There are 12 candidates, all of them crystals that contain aluminium. We want one with a band gap of 3.8 eV, accurate to 0.1 eV. The calculations use PBE+D3, run in GPAW 26.7.0.

Earlier calculations give the mean nearest-neighbour distance of each candidate. The table below lists these values.

```json
[
  {"candidate": "AlGaInAs3", "structure": "P3m1", "mean nearest-neighbour distance (Å)": 2.5141},
  {"candidate": "SrAl3Ga", "structure": "F222", "mean nearest-neighbour distance (Å)": 2.7878},
  {"candidate": "Al3SbP2", "structure": "P3m1", "mean nearest-neighbour distance (Å)": 2.4188},
  {"candidate": "Al2InSb3", "structure": "P3m1", "mean nearest-neighbour distance (Å)": 2.6991},
  {"candidate": "AlIn3N4", "structure": "P3m1", "mean nearest-neighbour distance (Å)": 2.0583},
  {"candidate": "AlP", "structure": "zinc blende", "mean nearest-neighbour distance (Å)": 2.3742},
  {"candidate": "LiAlO2", "structure": "P4/mmm", "mean nearest-neighbour distance (Å)": 1.8684},
  {"candidate": "AlGaIn2As4", "structure": "Pmm2", "mean nearest-neighbour distance (Å)": 2.5273},
  {"candidate": "AlIn2As3", "structure": "P3m1", "mean nearest-neighbour distance (Å)": 2.5544},
  {"candidate": "GaAlAs2", "structure": "P-4m2", "mean nearest-neighbour distance (Å)": 2.4709},
  {"candidate": "AlGa2In2As3P2", "structure": "Cm", "mean nearest-neighbour distance (Å)": 2.4547},
  {"candidate": "GaAlAs2", "structure": "R3m", "mean nearest-neighbour distance (Å)": 2.4717}
]
```

Among crystals that contain aluminium, a larger mean nearest-neighbour distance mostly goes with a smaller band gap. This is known from earlier results. It helps us choose the next candidate.

A first calculation for AlIn3N4 yields a band gap of 0.2 eV.

The result falls short of the target. The next candidate should have a smaller mean nearest-neighbour distance. We take LiAlO2, whose mean nearest-neighbour distance is 1.8684 Å, and obtain 3.8 eV.

The value matches the target within the tolerance. This crystal is the one sought, found after two runs.